### Search of crystals that contain zirconium for a crystal of given shear modulus

Question: which of 12 crystals that contain zirconium reaches a shear modulus of 102 GPa, within 4 GPa? I compute candidates one by one using PET-OMat-S in UPET 0.3.1. For each candidate, the volume per atom is already known from earlier calculations:

| candidate | structure | volume per atom (Å³) |
|---|---|---|
| Zr2TiTaSi8 | C222 | 15.56 |
| ZrTe | NiAs type | 24.05 |
| Zr2ZnInNi | Cmmm | 18.43 |
| Zr2Hf3CN4 | R3m | 12.04 |
| ZrHf2PdSi4 | Pm | 16.98 |
| ZrHf3CN3 | R3m | 12.02 |
| ZrAlB4 | Pmmm | 9.47 |
| Zr2HfTaNb2N6 | P3m1 | 11.45 |
| Zr3CrMo4N8 | P3m1 | 10.79 |
| ZrTiW2Si4 | Pmm2 | 15.80 |
| Zr4HfC2N3 | R-3m | 12.44 |
| Zr2Ta3CrN6 | P3m1 | 11.16 |

Earlier results for crystals that contain zirconium show that those with a larger volume per atom mostly have a lower shear modulus. I use this to guide the choice.

First, Zr3CrMo4N8: 142 GPa.

That is too high, so I turn to a crystal with a larger volume per atom: Zr2TiTaSi8, at 15.56 Å³. It gives 101 GPa.

It matches the target of 102 GPa, and I stop after two runs.